This memo describes a search among 11 crystals of space group P6_3/mmc for one with a maximum zone-centre phonon frequency without LO shift of 553.65 cm⁻¹, within 30.00 cm⁻¹. Candidates are calculated one by one with GFN1-xTB in tblite 0.8.0. Known values of the mean atomic mass for the candidates are as follows.

| candidate | mean atomic mass (u) |
|---|---|
| TiC | 29.9 |
| BN | 12.4 |
| Rh | 102.9 |
| Ru | 101.1 |
| SiC | 20.0 |
| WS2 | 82.7 |
| Sn | 118.7 |
| Ti4MoN3 | 41.2 |
| Pd | 106.4 |
| BP | 20.9 |
| WSe2 | 113.9 |

Among crystals of space group P6_3/mmc, a higher mean atomic mass has in earlier results mostly gone with a lower maximum zone-centre phonon frequency without LO shift. The choice of candidates is guided accordingly.

The initial candidate is BN, which gives 1254.70 cm⁻¹.

To lower the result, the next crystal has a higher mean atomic mass: Ru, at 101.1 u. Its calculation gives 180.50 cm⁻¹.

A straight line through the last two results puts the target at a mean atomic mass of about 70.3 u. Of the remaining candidates, WS2 comes nearest (82.7 u), and it gives 449.72 cm⁻¹.

With the result too low, a candidate with a lower mean atomic mass is selected, namely Ti4MoN3 at 41.2 u. It yields 432.02 cm⁻¹.

Contrary to the rule of thumb, the result for Ti4MoN3 is further from the target than before. This shows that the mean atomic mass is not all that matters, and the search goes on. Since the result falls short of the target, the next candidate should have a lower mean atomic mass. This is TiC (29.9 u), which gives 557.68 cm⁻¹.

This is the crystal in question, and no further candidates are examined.